### LaP (rock salt): the pressure that gives a chosen lattice parameter a

At which pressure does the lattice parameter a of LaP (rock salt) come to 5.92 Å? The tolerance is 0.01 Å. Runs are done with PBEsol in the unnamed plane-wave code. The available settings are 0, 2, 4 and 8 GPa. No others can be run.

Starting point: 8 GPa. Result: 5.81 Å. Pressure usually shortens the lattice parameters. The value so far is too low. So 4 GPa is tried next. It gives 5.89 Å. The last two points on a straight line give about 2.5 GPa for the target. The run goes to 2 GPa, the nearest option, and gives 5.93 Å. The target was 5.92 Å. This result is within the tolerance. No further runs are needed.

Here are the runs, in the order in which they were done.

```
pressure (GPa),a (Å)
8,5.81
4,5.89
2,5.93
```